The question was which share of Al replaced by In brings the band gap of Zn2Al3GaO8 (R-3m) to 3.457 eV, give or take 0.100 eV. I answered it with PBE runs in Quantum ESPRESSO. The calculations can only be done at 0, 33.3, 66.7 and 100 %, so those are the values to pick from.

First I tried 66.7 %. The result was 1.742 eV. That is too low. One run doesn't tell which way to go, so I ran a second one at 0 %. It gave 3.418 eV. This lies within the tolerance of the target. The search took two runs.